## Matching a target Debye temperature within a set of crystals that contain sulfur

We search 15 crystals that contain sulfur for a Debye temperature of 418.58 K, within 10.00 K, and calculate the Debye temperature for one candidate at a time with PET-OMAD-S in UPET 0.3.1.

Earlier calculations supply the volume per atom for all candidates, and I list them here.

```
candidate     structure  volume per atom (Å³)
Na8SO3            Pm-3m                 16.32
K4SeS            P4/mmm                 34.79
TiSn3TeSe3S4         Cm                 24.40
InTlTeS4            I-4                 26.02
NaAgS              Cmcm                 20.56
SiS2                 Cc                 22.93
Sn2SeS3            R-3m                 23.66
NiSbS             P2_13                 16.77
MgCd3Te2S2          R3m                 28.81
MgPb4Se2S3           Cm                 25.18
Cd4Hg2Se5S         P3m1                 27.78
Be2SeS            P-4m2                 15.49
CdPb3Se3S           R3m                 26.11
ZnIn4P4S            R3m                 24.35
Mg2Cd6Se5S3         R3m                 20.82
```

The choice follows a trend from earlier results. In crystals that contain sulfur, the Debye temperature is mostly lower when the volume per atom is larger.

1. For the first candidate, ZnIn4P4S, we obtain 293.81 K.
2. To raise the result, we look for a crystal with a smaller volume per atom. NiSbS, at 16.77 Å³, gives 373.34 K.
3. The value falls short of the target. We therefore try Be2SeS, which has a smaller volume per atom of 15.49 Å³, and obtain 535.03 K.
4. The last two results suggest, by a straight line, a volume per atom of about 16.41 Å³ for the target. Among the candidates left, Na8SO3 (16.32 Å³) is nearest, and its result is 425.27 K.

The result falls within the tolerance, so this is the crystal the search is after.